Sought is the biaxial strain in the (111) plane that brings the strain normal to the plane of WO3 (ReO3 type) to 0.876 %, to within 0.200 %, as calculated with PBEsol in VASP. At settings other than -1.6, -0.8, +0.8 and +1.6 %, no runs are possible.

The first run, at -1.6 %, gives 1.909 %. So far the result is too high, and a crystal that is stretched in a plane usually gets thinner across it. This points to +0.8 % as the next setting. It gives -0.946 %. Drawing a straight line through the last two results puts the target at about -0.73 %, so -0.8 % is run next and gives 0.953 %. That result is close enough to the target of 0.876 %, and the search stops after three runs.